**Biaxial strain in the (001) plane and the density of ZrSiS (P4/nmm)**

Using LDA in GPAW, I searched for the biaxial strain in the (001) plane at which ZrSiS (P4/nmm) has a density of 5.20 g/cm³, within 0.01 g/cm³. The answer has to come from runs at -1, -0.5, 0, +0.5 and +1 %, as I cannot run at any other setting.

My first run was at 0 %, and the result is 5.17 g/cm³. The current value is too low. From physics, stretching a crystal usually lowers its density. The next setting is therefore -1 %, and there the value is 5.24 g/cm³. A straight line through the two latest runs points to about -0.43 %. The nearest available setting is -0.5 %, where I obtained 5.20 g/cm³. I accepted this value, since it lies within the tolerance, and made no further runs.